**BPO4 (I-4) and biaxial strain in the (100) plane: a step-by-step search for a wanted band gap**

In this example we want to find the biaxial strain in the (100) plane at which the band gap of BPO4 (I-4) comes to 7.386 eV, within 0.020 eV. We answer this with calculations using PBE in VASP. The geometry of each crystal was taken from a previous relaxation, which used PBEsol as its method. Only -1.5, 0, +1.5 and +3 % are available as settings for the runs, and any answer must be chosen from among them.

A first run at −1.5 % gives us 7.463 eV. Since the first run sat at the edge of the available settings and its value was too high, all remaining candidates lie on one side. Of these, +1.5 % comes next, and it gives 7.224 eV. If we draw a straight line through the two most recent results, it meets the target near −0.5 %. We therefore run at 0 %, the closest available setting, and get 7.392 eV. This is close enough to 7.386 eV to count as a match, so no further runs are needed. In total we made three runs.